## Screening crystals of two elements for a target effective hole mass

Target: an effective hole mass of 0.17 mₑ, within 0.04 mₑ. Candidates: 13 crystals of two elements. Method: PBE in Elk, one candidate per run. Before these calculations, all structures had been relaxed with r2SCAN. Earlier calculations provide the following values of minimum direct gap.

```
candidate,minimum direct gap (eV)
SnC (zinc blende),0.74
SiC (wurtzite),3.98
SiC (zinc blende),4.55
KI (rock salt),3.94
MgS (rock salt),3.75
RbI (rock salt),3.85
AgCl (rock salt),3.00
MgO (rock salt),4.86
CdSe (zinc blende),0.56
MgSe (rock salt),2.55
ZnO (wurtzite),0.81
Cs2O (R-3m),1.51
NaI (rock salt),3.67
```

The choice follows a trend from earlier results for crystals of two elements: where the minimum direct gap is larger, the effective hole mass is mostly larger.

For AgCl, the first candidate, the effective hole mass is 0.70 mₑ. Since the value is too high, we try ZnO. Its minimum direct gap of 0.81 eV is smaller. The result is 0.45 mₑ. Too high, so a crystal with a smaller minimum direct gap is tried: CdSe, at 0.56 eV, which gives 0.15 mₑ. This is the crystal sought. In total, three runs were made.